# Screening hydrogen interstitials in crystals that contain copper for a chosen defect formation energy

The task is to find, among 10 hydrogen interstitials in crystals that contain copper, a crystal with a defect formation energy of 0.242 eV, give or take 0.030 eV. We compute the candidates one by one with PET-OMAD-S in UPET 0.3.1. The table lists the maximum shift of a host atom of each candidate from earlier calculations.

```
candidate,crystal structure,defect,max. shift of a host atom (Å)
Al4CuRu,I422,"H interstitial, cell of 25 atoms",0.1
CuP2,P2_1/c,"H interstitial, cell of 25 atoms",0.3
CuAu2,P-3m1,"H interstitial, cell of 28 atoms",0.1
Al3CuAg2,P3m1,"H interstitial, cell of 25 atoms",0.0
GaCu6Sn,P-6m2,"H interstitial, cell of 25 atoms",0.1
Cu,fcc,"H interstitial, cell of 28 atoms",0.0
LaCu2Ge2,I4/mmm,"H interstitial, cell of 26 atoms",0.2
CuI,wurtzite,"H interstitial, cell of 37 atoms",0.9
Ba2LaTaCu2O8,P4/mmm,"H interstitial, cell of 29 atoms",0.2
Hf2Cu,I4/mmm,"H interstitial, −0.8% biaxial strain in the (001) plane, cell of 28 atoms",0.1
```

Earlier results for hydrogen interstitials in crystals that contain copper show that a larger maximum shift of a host atom mostly goes with a higher defect formation energy. This guides the choice.

First candidate: the H interstitial in CuP2, with 0.974 eV. The value is above the target. We move to a smaller maximum shift of a host atom and try the H interstitial in Al4CuRu (0.1 Å), which gives 0.254 eV. This is the crystal we wanted. We stop here.